## Screening crystals of three elements for a target density

This search covers 13 crystals of three elements. The aim is a density of 10.97 g/cm³, with a tolerance of 0.20 g/cm³, and the density is computed with PET-OMat-S in UPET for one candidate at a time. The following table lists the mean atomic mass of each candidate, known before the search.

| candidate | structure | mean atomic mass (u) |
|---|---|---|
| CoRu2Mo | P-6m2 | 89.26 |
| AlPtIr | P3m1 | 138.09 |
| ZrTiCu | P4/nmm | 67.55 |
| Si3GeC4 | P3m1 | 25.62 |
| Al4Ni2Rh | R-3m | 46.89 |
| Cd5Se3S2 | I-4m2 | 86.31 |
| Pb3Te2S | I4/mmm | 151.48 |
| HfNbN | P4/nmm | 95.13 |
| CrW2O9 | P4/mmm | 46.97 |
| Ga3PN2 | P3m1 | 44.69 |
| ZrGe3O8 | C222 | 36.43 |
| Ga5In2N7 | I-4m2 | 48.31 |
| MnAlMo | I4mm | 59.29 |

Earlier results for crystals of three elements show that those with a higher mean atomic mass mostly have a higher density. We use this to guide the choice of candidates. A first run for ZrTiCu yields 6.41 g/cm³. The result is below the target, which points to a crystal with a higher mean atomic mass. Next is AlPtIr (138.09 u), giving 15.58 g/cm³. Drawing a straight line through the last two results, we expect the target at a mean atomic mass of roughly 102.63 u. HfNbN, with 95.13 u, is the nearest remaining candidate and gives 11.09 g/cm³. This crystal is the one we were looking for, so the search stops here.